### Finding the pressure that gives InTe (rock salt) a target electron–phonon coupling constant

The goal is the pressure that brings the electron–phonon coupling constant of InTe (rock salt) to 0.549, within 0.010. We calculate with PBEsol in the unnamed plane-wave code. For this question, the data set offers runs at 0, 2, 4, 6 and 8 GPa and nowhere else.

The first run, at 6 GPa, gives 0.460.

The value lies below the target. A single run cannot tell the direction, so we try 2 GPa next and obtain 0.551.

That matches the target of 0.549 within the tolerance, and the search ends after two runs.